The volume per atom of SrSnO3 (P4/mbm) should come to 13.676 Å³, within 0.020 Å³. The biaxial strain in the (001) plane that achieves this is sought with PBE in VASP 6.6.1. At -2.25, -1.5, -0.75 and 0 % a run is possible, and at no other setting.

At −1.5 %, the first result is 13.533 Å³. Because stretching a crystal usually gives it more volume, a value that is too low calls for a move toward 0 %. There the result is 13.796 Å³. From the last two runs, a linear estimate gives roughly −0.68 %. −0.75 % is the nearest setting on offer, and it yields 13.662 Å³. Here the search ends, since the result is within the tolerance.